Tuning the volume per atom of In3As2P (P3m1) through the biaxial strain in the (0001) plane

Which biaxial strain in the (0001) plane gives In3As2P (P3m1) a volume per atom of 30.5 Å³? We accept any result within 0.1 Å³. To find out, we run RPBE calculations in SIESTA 5.4.2. Only the following settings can be chosen for a run: -1.5, 0, +1.5 and +3 %.

Our starting point is 0 %. There the calculation gives 29.9 Å³. The current value is too low. Here the physics helps, since stretching a crystal usually gives it more volume. The next setting is therefore +1.5 %. It gives 30.5 Å³. This result is within the tolerance. No more runs are needed.